# Screening sulfur vacancies for a target defect formation energy

To find which of 13 sulfur vacancies reaches a defect formation energy of 3.13 eV within 0.09 eV, candidates are calculated in turn with r2SCAN+D3(BJ) in VASP 6.6.1.

The maximum shift of a host atom of each candidate is already known from earlier calculations and is listed in the table below.

| candidate | crystal structure | defect | max. shift of a host atom (Å) |
|---|---|---|---|
| ZrTaS4 | P2/m | S vacancy (next to 1 Ta and 2 Zr), cell of 23 atoms | 0.45 |
| TiMoS4 | P-6m2 | S vacancy (next to 3 Mo), cell of 23 atoms | 0.07 |
| TaWMo2S8 | P3m1 | S vacancy (site 2 of 8), cell of 35 atoms | 0.36 |
| NbWSe2S2 | P-6m2 | S vacancy, cell of 23 atoms | 0.40 |
| Mo4SeS7 | P3m1 | S vacancy (site 5 of 7), cell of 35 atoms | 0.08 |
| PtSnSe2S2 | P3m1 | S vacancy (next to 3 Pt), cell of 23 atoms | 0.09 |
| Hf3SeS5 | P3m1 | S vacancy (site 2 of 5), cell of 35 atoms | 0.07 |
| W2Mo2SeS7 | P3m1 | S vacancy (site 2 of 7), cell of 35 atoms | 0.08 |
| GaIn2S4 | P3m1 | S vacancy (next to 3 In), cell of 27 atoms | 0.51 |
| ReWMo2S8 | Pmm2 | S vacancy (next to 1 Mo and 2 Re), cell of 23 atoms | 0.15 |
| NbW3SeS7 | P3m1 | S vacancy (site 3 of 7), cell of 35 atoms | 0.06 |
| NbMo3S8 | Pmm2 | S vacancy (site 2 of 4), cell of 23 atoms | 0.05 |
| W3MoSe5S3 | P3m1 | S vacancy (site 3 of 3), cell of 35 atoms | 0.06 |

Earlier results for sulfur vacancies show that those with a larger maximum shift of a host atom mostly have a lower defect formation energy. This trend guides the choice of the next candidate. The search starts with the S vacancy in Hf3SeS5. Its calculated defect formation energy is 4.70 eV. The result lies above the target, so the next choice is the S vacancy in TaWMo2S8, with a larger maximum shift of a host atom of 0.36 Å. This gives 3.14 eV. That value is close enough to the target of 3.13 eV, so this crystal is the one sought.